Our target is a band gap of 2.70 eV for MgZnGe2O6 (R3), with a tolerance of 0.01 eV. The setting we vary is the strain along [11-20] under uniaxial stress, and each run uses PBE+D3(BJ) in SIESTA. The workflow can run calculations only at -2.4, -1.6, -0.8 and 0 %.

The search begins with a run at 0 %, which gives 2.63 eV. With the first result too low and the first setting already at the edge of the range, there is only one direction left to search. Running -1.6 % next gives 2.70 eV. Since this is close enough to 2.70 eV, within the tolerance, no further runs are needed. The search took two runs in total.